**Searching crystals that contain oxygen for a target minimum direct gap**

This part of the data set looks for a crystal among 15 crystals that contain oxygen whose minimum direct gap is 1.80 eV, to within 0.10 eV. Candidates are calculated one after the other with PBE+D3 in GPAW 26.7.0. Structural relaxation was done in a separate, earlier step with PBE+D3(BJ), and the values here were computed on the resulting structures.

For every candidate, the mean atomic mass is known in advance and is listed in the following table.

| candidate | structure | mean atomic mass (u) |
|---|---|---|
| AlHO2 | Cmc2_1 | 15.00 |
| CuAuO4F2 | C2 | 45.31 |
| MgSn5O6 | P4mm | 59.49 |
| MgSnO2 | Cm | 43.75 |
| MgZnH4O4 | C2/m | 15.77 |
| ZnSnO2 | P4mm | 54.02 |
| Zn3CdSn2O6 | Pmm2 | 53.50 |
| SnPbO2 | P4/nmm | 89.48 |
| MgSn3O4 | Cm | 55.55 |
| PbO | Pbcm | 111.60 |
| CdSnO2 | Cm | 65.78 |
| MgZnH4O4 | P2/m | 15.77 |
| ZnSnO2 | Cm | 54.02 |
| As2O3 | P2_1/c | 39.57 |
| In2BrClO2 | Pmm2 | 62.83 |

The choice of candidates followed a trend seen in earlier results for crystals that contain oxygen, where a higher mean atomic mass mostly comes with a smaller minimum direct gap. For MgSnO2, the first crystal tried, the result is 2.41 eV. To bring the value down, the search turns to ZnSnO2 (P4mm), which has a higher mean atomic mass of 54.02 u. Its result is 1.78 eV. This crystal is the one that was looked for, and the search stopped here.